Consider Sb2S3 (single layer). Calculations with PBEsol in VASP 6.6.1 are used to find the share of S replaced by Se at which its mean nearest-neighbour distance equals 2.5127 Å, to within 0.0070 Å. The setting cannot be varied freely here, because results can be obtained at 0, 16.7, 50, 83.3 and 100 % and at no other values.

Starting at 83.3 %, we find 2.6088 Å.

The value is above the target. Since one run alone does not show the direction, we try 16.7 % next and obtain 2.5140 Å.

That is close enough to 2.5127 Å to meet the tolerance, and the search is therefore finished.